This part of the report searches 11 crystals that contain magnesium for one with a band gap of 0.657 eV, within 0.100 eV, and the band gap of each candidate is calculated in turn with WC in Quantum ESPRESSO 7.5. These calculations start from crystal structures which had been relaxed with PBE beforehand. Each candidate is listed below together with its mean atomic mass, which was known in advance.

| candidate | structure | mean atomic mass (u) |
|---|---|---|
| Sr2MgReSe6 | Fm-3m | 86.0 |
| Mg2HfTiO6 | Pmm2 | 37.1 |
| MgO | rock salt | 20.2 |
| MgTiO3 | R-3 | 24.0 |
| Mg2Zn3CdO6 | P31m | 37.8 |
| MgMnO2 | P3m1 | 27.8 |
| MgCuO2 | P-6m2 | 30.0 |
| Mg2CdSn2S5 | I4/mmm | 55.9 |
| MgZn2SnO4 | P-42m | 42.2 |
| MgIrPb2O6 | Fm-3m | 72.7 |
| MgTa2O6 | P4_2/mnm | 53.6 |

For crystals that contain magnesium, earlier results indicate that a higher mean atomic mass usually goes together with a smaller band gap. This helped in deciding which candidate to try.

The search begins with MgO, for which the calculation gives 4.362 eV.

The value is above the target, so the search moves to a candidate with a higher mean atomic mass. This is MgIrPb2O6, whose mean atomic mass is 72.7 u, and it gives 0.000 eV.

This is too low, so the next candidate should have a lower mean atomic mass: Mg2CdSn2S5, with a mean atomic mass of 55.9 u, which gives 0.000 eV.

Since the result is too low, I chose a crystal with a lower mean atomic mass next, namely MgZn2SnO4 (42.2 u), and it gives 0.700 eV.

This is close enough to the target of 0.657 eV, so this crystal is the one that was sought, found after four runs.